Which of the crystals that contain aluminium has the required effective hole mass

We searched 9 crystals that contain aluminium for an effective hole mass of 0.38 mₑ (tolerance 0.05 mₑ), calculating one candidate after another with mBJ in VASP 6.6.1. The geometries used here come from an earlier relaxation with PBEsol.

From earlier calculations, the candidates have the following band gaps:

| candidate | structure | band gap (eV) |
|---|---|---|
| TaAlO4 | I4_1md | 4.19 |
| AlGa2B3N6 | Cm | 4.25 |
| Al3Ga2InN6 | Cm | 3.57 |
| MgZnAl4O8 | F-43m | 6.21 |
| AlGaIn2N4 | R3m | 1.29 |
| YScAlN3 | I4mm | 1.28 |
| AlGaInSb3 | P3m1 | 0.51 |
| ScAlInN3 | C2/m | 2.83 |
| ScAl2BiO6 | R3 | 3.81 |

Earlier results for crystals that contain aluminium suggest that the effective hole mass is mostly larger where the band gap is larger, and the search uses this as a guide. For ScAlInN3, the first candidate, the effective hole mass is 0.65 mₑ. Too high. A smaller band gap should help, so AlGaIn2N4 (1.29 eV) comes next, giving 0.54 mₑ. The result is above the target, so we moved to AlGaInSb3, whose band gap is smaller at 0.51 eV. It gives 0.13 mₑ. From the last two runs, a linear estimate points to a band gap of about 0.99 eV. YScAlN3, with 1.28 eV, is closest among the rest and yields 0.49 mₑ. The closest result was 0.49 mₑ, obtained for YScAlN3. That is not close enough, as the results and the guiding rule indicate a band gap between 0.51 eV and 1.28 eV, and no candidate left untried lies in that range. The search therefore closes without a result.